We searched among 15 crystals that contain sulfur for one with a density of 3.0 g/cm³, within 0.2 g/cm³, calculating the density with WC in Quantum ESPRESSO for one candidate at a time.

Each candidate's mean atomic mass was known beforehand and is given in the table below.

```
candidate     structure  mean atomic mass (u)
LiHS             Pmc2_1                    13
Cd2TeS            P-4m2                    96
KLiZnS2           I-4m2                    35
MgZnHgS3           P3m1                    64
NaSbS2           P4/mmm                    52
Zn3TeS2            P3m1                    65
YAgTeS             Pmm2                    89
ScS           rock salt                    39
LiZnInS2          I-4m2                    50
CoPdSO              R3m                    53
HgS         zinc blende                   116
CdHgSeS            P3m1                   106
Rb2S       antifluorite                    68
GeBiSbS4          I-4m2                    76
CdS         zinc blende                    72
```

Earlier results for crystals that contain sulfur link a higher mean atomic mass to a higher density in most cases, and this tendency served as a guide in choosing among them. For the first candidate, Zn3TeS2, we obtain a density of 4.9 g/cm³. As the value lies above the target, the search continued with KLiZnS2, which has a lower mean atomic mass of 35 u and gives 2.9 g/cm³. With agreement within the tolerance, this crystal is the one sought, found after two runs.